We search for the biaxial strain in the (100) plane at which the volume per atom of CdSiAs2 (I-42d) reaches 23.745 Å³ within 0.040 Å³, computing each run with PET-MAD-S 1.6 in UPET. We restrict the calculations to the settings -1, 0, +1 and +2 %, since the setup admits no others.

Starting at 0 %, we find 23.975 Å³. So far the value is too high. We know that stretching a crystal usually gives it more volume. The next run therefore uses −1 % and returns 23.728 Å³. This is close enough to the target of 23.745 Å³, and the protocol ends after two runs. Exactly 23.745 Å³ would follow at about −0.93 %, by interpolation between the runs.